Task: find the strain along [11-20] under uniaxial stress at which SiSn (P-3m1) has a density of 4.593 g/cm³, within 0.005 g/cm³. The runs use SG4 in VASP 6.6.1. The choice of setting is limited to -2, -1, 0, +1 and +2 %.

The calculation at +1 % comes first. It gives 4.546 g/cm³. So far the value is too low. Since stretching a crystal usually lowers its density, we move to -1 %. The result is 4.595 g/cm³. 4.595 g/cm³ at -1 % meets the target. Done after two runs.